At which pressure does the onset of strong absorption of MgSiO3 (Cmcm) come to 13.890 eV, within 0.010 eV? Calculations with r2SCAN (shifted to the LC-ωPBE gap) in VASP 6.6.1 answer this. The settings that can be run are 0, 1.5, 3 and 4.5 GPa, and nothing in between.

We start at 0 GPa and obtain 13.791 eV. Since the starting setting was an extreme one and its result came out too low, the search can only move in one direction. Trying 1.5 GPa gives 13.892 eV.

With this, the result is within the tolerance and we stop after two runs. Exactly 13.890 eV corresponds, by interpolation between the runs, to about 1.47 GPa.